Search over biaxial strain in the (0001) plane for a wanted density of InCuSi2O6 (R3)

At which biaxial strain in the (0001) plane does the density of InCuSi2O6 (R3) reach 5.636 g/cm³ within 0.007 g/cm³? Determined by calculations with r2SCAN in VASP. Runs are possible only at -0.5, 0, +0.5 and +1 %.

Starting at 0 %, the result is 5.616 g/cm³. Current value: too low. Because stretching a crystal usually lowers its density, the search moves to −0.5 % and obtains 5.652 g/cm³. No setting meets the target of 5.636 g/cm³. The neighbouring settings −0.5 % and 0 % bracket it, but neither is within tolerance. Closest is −0.5 % with 5.652 g/cm³. A linear interpolation reaches the target at about −0.28 %.